Our task is to locate the biaxial strain in the (001) plane that brings the strain normal to the plane of Na3NbO8 (I-42m) to −1.965 %, within 0.200 %, by means of PBE calculations in GPAW. Only the settings -2, -1, +1 and +2 % may be used for runs. Intermediate values are not accessible.

The first run, at −1 %, gives 1.210 %. Because a crystal that is stretched in a plane usually gets thinner across it, a result that is too high tells us on which side of the current setting to look. The next run uses +2 % and yields −2.007 %. The result is within the tolerance, so the target of −1.965 % is met and no further runs are needed. If the value is taken to vary linearly between the runs, the target of −1.965 % itself corresponds to about +1.96 %.